Looking through single layers for a suitable work function

There are 9 single layers to choose from, and the one wanted has a work function of 4.757 eV, to within 0.070 eV. Its work function is found by calculations with r2SCAN in GPAW, done for one candidate after another.

From previous calculations, the mean nearest-neighbour distance is known for all of the candidates. These values are collected in the table.

| candidate | mean nearest-neighbour distance (Å) |
|---|---|
| TaMoS4 | 2.43 |
| NbMoS4 | 2.43 |
| HfTaSe2S2 | 2.53 |
| Nb2MoS6 | 2.43 |
| CuSe | 2.43 |
| ReWTe4 | 2.69 |
| VMoS4 | 2.37 |
| ReSnS4 | 2.43 |
| ReTeSe | 2.57 |

For single layers, previous calculations suggest that a larger mean nearest-neighbour distance usually goes together with a smaller value of the work function. The search made use of this trend. The first candidate is TaMoS4, and its work function comes out as 6.133 eV. The value is too high. The next choice is therefore ReTeSe, which has a larger mean nearest-neighbour distance of 2.57 Å, and its result is 4.236 eV. The last two results give a straight line. The target lies at a mean nearest-neighbour distance of about 2.53 Å. Of the candidates left, HfTaSe2S2 is closest (2.53 Å). It gives 5.051 eV. Taking the results so far together with the rule that guided the search, the crystal we were looking for should have a mean nearest-neighbour distance between 2.53 Å and 2.57 Å. None of the remaining candidates falls in that range, so the search ends here without a match. The closest result was that of HfTaSe2S2, at 5.051 eV.